# Finding a crystal with a given elastic constant C13 among crystals that contain yttrium

We look for a crystal with an elastic constant C13 of 79.9 GPa, within 2.0 GPa, among 10 crystals that contain yttrium. Each candidate is calculated separately with PET-OMat-S, using UPET. Earlier calculations provide the mean nearest-neighbour distance for every candidate. These values are collected in the following table.

| candidate | mean nearest-neighbour distance (Å) |
|---|---|
| CsYZr2O6 (P4/mmm) | 2.229 |
| Y3Sc2InN6 (P3m1) | 2.362 |
| Y2AsN (P3m1) | 2.399 |
| YIn3C3 (P6_3/mmc) | 2.335 |
| YScN2 (P4/mmm) | 2.359 |
| GdYN2 (P4/mmm) | 2.471 |
| YSc3AlN5 (R3m) | 2.241 |
| CaY2SnS6 (P-6m2) | 2.607 |
| YNbC2 (R-3m) | 2.325 |
| YAlAs2 (P4/mmm) | 2.814 |

In earlier results for crystals that contain yttrium, candidates with a larger mean nearest-neighbour distance have mostly had a lower elastic constant C13. This is used here to narrow the choice.

We begin with GdYN2, for which the calculation gives 75.8 GPa. The value is below the target. The next candidate therefore has a smaller mean nearest-neighbour distance: Y3Sc2InN6, at 2.362 Å, gives 81.2 GPa. This is the crystal the search was looking for, so no further candidates need to be checked.